# Searching crystals that contain nickel for a target longitudinal speed of sound

We search 13 crystals that contain nickel for a longitudinal speed of sound of 7.1 km/s, with a tolerance of 0.1 km/s. Candidates are calculated one by one using PBEsol in VASP. The table below lists the volume per atom of each candidate from earlier calculations.

| candidate | structure | volume per atom (Å³) |
|---|---|---|
| Al3NiRhRu | P4mm | 12.72 |
| Co2NiPt | P4/mmm | 11.70 |
| Al4Ni3Ru | Im-3m | 12.14 |
| HfNiRuSi2 | I-4m2 | 14.11 |
| YNi2P2 | I4/mmm | 13.64 |
| NiS | rock salt | 12.61 |
| InNiBi | half-Heusler | 21.26 |
| NiPt2Os | P4/mmm | 13.66 |
| MnFeNi | P3m1 | 10.17 |
| In2Ni3Au | P6/mmm | 16.34 |
| NiTe2 | Pa-3 | 20.95 |
| Ni3O2 | R-3m | 10.79 |
| CaNi2As2 | I4/mmm | 16.06 |

Earlier results for crystals that contain nickel suggest a rule. Those with a larger volume per atom mostly show a lower longitudinal speed of sound, and this steers the choice.

1. For NiS, the first candidate, the calculation gives 6.2 km/s.
2. This is too low, so the next candidate has a smaller volume per atom: MnFeNi, with 10.17 Å³. It gives 7.1 km/s.

With this result the target of 7.1 km/s is met, and the search among the crystals is complete.